# Setting the mean nearest-neighbour distance of InAs (zinc blende) through the choice of share of In replaced by Al

At which share of In replaced by Al does the mean nearest-neighbour distance of InAs (zinc blende) reach 2.64 Å, within 0.01 Å? PBEsol+D3 calculations in SIESTA 5.4.2 answer this. The available settings are 0, 25, 50, 75 and 100 %, and no others.

The run at 100 % comes first and returns 2.46 Å. With the starting setting at one end of the range giving too low a value, all remaining candidates lie on one side. Running 75 % gives 2.49 Å. Right direction, too small a step. The next run is further on, at 50 %, and gives 2.51 Å. The step was in the right direction but fell short. Continuing to 25 % gives 2.53 Å. The target is still not reached after a step in the right direction, so the next run is at 0 %: 2.64 Å. That meets the target 2.64 Å within the tolerance. Search complete after five runs.